Finding the biaxial strain in the (10-10) plane at which SiO2 (P6_222) reaches a target volume per atom

The task is to find the biaxial strain in the (10-10) plane at which SiO2 (P6_222) has a volume per atom of 14.02 Å³, to within 0.02 Å³. Calculations with PBEsol, performed in VASP 6.6.1, provide the answer. Runs are available at -1.2, 0, +1.2 and +2.4 % and at no other settings.

The run at 0 % serves as a starting point and gives 13.86 Å³. Because the current value is too low and stretching a crystal usually gives it more volume, the setting is moved accordingly. The run at +1.2 % gives 14.01 Å³. This agrees with the target of 14.02 Å³ within the tolerance, which concludes the search after two runs.